Let's search 16 crystals that contain oxygen for one whose density comes to 7.245 g/cm³, within 0.200 g/cm³, calculating one candidate at a time with PET-MAD-S 1.6+D3(BJ) in UPET.

Here is the mean atomic mass of each candidate, which is already known:

| candidate | structure | mean atomic mass (u) |
|---|---|---|
| BaSrHfTiO6 | Pmmm | 54.7 |
| SnO2 | P4_2/nmc | 50.2 |
| VAgO3 | Fd-3m | 41.4 |
| TaAlO4 | P-4m2 | 45.3 |
| Ba2TiSnO6 | P4mm | 53.7 |
| CaNb2O6 | C2/m | 35.8 |
| CO2 | C2 | 14.7 |
| BaSrTi2O6 | P4/mmm | 41.7 |
| HfSi3O8 | Fmm2 | 32.6 |
| SiGeO4 | Cmmm | 27.5 |
| Ga2O3 | Pbcn | 37.5 |
| CaV2O6 | Fm-3m | 26.4 |
| AlGaO3 | R3m | 28.9 |
| PbZrO3 | Amm2 | 69.3 |
| TiSnPb2O6 | P4/mmm | 67.7 |
| CaSeO3 | Pnma | 33.4 |

Here is what guides the choice: among crystals that contain oxygen, a higher mean atomic mass mostly goes with a higher density, going by earlier results.

We start with CO2, whose density comes out as 2.701 g/cm³. Below the target. Next is SnO2, whose mean atomic mass is higher at 50.2 u, giving 7.368 g/cm³. So the search is over, since this crystal is the one being looked for.